The goal is to find, among 11 crystals that contain germanium, one with a formation energy of −2.1420 eV/atom ± 0.1000 eV/atom. Each candidate is calculated with r2SCAN in VASP 6.6.1. Previous calculations provide the mean nearest-neighbour distance of every candidate, as listed below.

| candidate | structure | mean nearest-neighbour distance (Å) |
|---|---|---|
| La2Zn6Ge3 | P-62m | 2.644 |
| InPd2Ge | Pmn2_1 | 2.584 |
| GeSn2Pb7 | Imm2 | 2.902 |
| MgGe2SnO7 | C2 | 1.802 |
| MoSiGe | Cmmm | 2.619 |
| Zr2SiGeO8 | I-4 | 1.790 |
| Si5Ge2C3 | P3m1 | 1.992 |
| Cu4Hg2GeSnS8 | Amm2 | 2.331 |
| Hg2GeSnAs3P | P1 | 2.465 |
| TaGe2 | P6_222 | 2.660 |
| Hf2GeSnO8 | Cm | 1.917 |

Previous results for crystals that contain germanium show mean nearest-neighbour distance and formation energy rising together in most cases, with a larger mean nearest-neighbour distance usually paired with a higher formation energy. This guides the selection.

1. For MoSiGe, the first candidate, the calculated formation energy is −0.2540 eV/atom.
2. Above the target, so the search turns to a smaller mean nearest-neighbour distance. Si5Ge2C3, at 1.992 Å, yields 0.2640 eV/atom.
3. Contrary to the rule of thumb, Si5Ge2C3 moved the result away from the target. The mean nearest-neighbour distance alone does not decide. Since the value is too high, we choose Zr2SiGeO8, whose mean nearest-neighbour distance is smaller at 1.790 Å. The result is −3.1134 eV/atom.
4. A linear estimate from the last two results points to a mean nearest-neighbour distance near 1.848 Å. The closest remaining candidate is MgGe2SnO7, at 1.802 Å, with a result of −2.0730 eV/atom.

This crystal meets the target of −2.1420 eV/atom within tolerance, so the search stops.